## Memo: biaxial strain in the (110) plane needed to reach a target volume per atom for Zr2HfTiO8 (I-42m)

To find the biaxial strain in the (110) plane that brings the volume per atom of Zr2HfTiO8 (I-42m) to 10.672 Å³ (within 0.010 Å³), a series of PBEsol calculations was run in ABINIT 10.8.3. Only the following settings can be checked: -3, -2, -1 and 0 %.

Starting at 0 % yields 10.828 Å³. So far the value is too high, and stretching a crystal usually gives it more volume. On that basis -1 % is next. Outcome: 10.757 Å³. The next setting comes from a straight line through the last two runs, which hits the target at roughly -2.2 %. Nearest available is -2 %, with 10.667 Å³. The result meets the target (10.672 Å³) within tolerance. Search complete.